Target formation energy -2.569 eV/atom, tolerance 0.100 eV/atom, among 9 crystals of four elements. Calculations one candidate at a time, SevenNet-l3i5 in SevenNet. Earlier calculations give the following volume per atom for the candidates.

```
candidate	structure	volume per atom (Å³)
LaYAl2O6	Pm	12.653
Mg2Zn2CdO5	R3m	13.207
Si2GeCO8	P3	14.101
MgZnSi2O6	C2/c	11.415
ZnCu2SiS4	Pmn2_1	18.335
Sr2HfTiO6	P4/mcc	13.115
Ca2Au3Sb3O8	R32	15.170
Ca2RuSnO6	P4/mmm	12.832
Zn5CdTe5O	P3m1	27.753
```

The choice of candidate relies on earlier results for crystals of four elements, in which a larger volume per atom mostly came with a higher formation energy. First run on Ca2Au3Sb3O8: -1.002 eV/atom. Since the value is above the target, MgZnSi2O6 follows, with its smaller volume per atom of 11.415 Å³. It gives -2.524 eV/atom. This crystal meets the target within tolerance, found after two runs. End of search.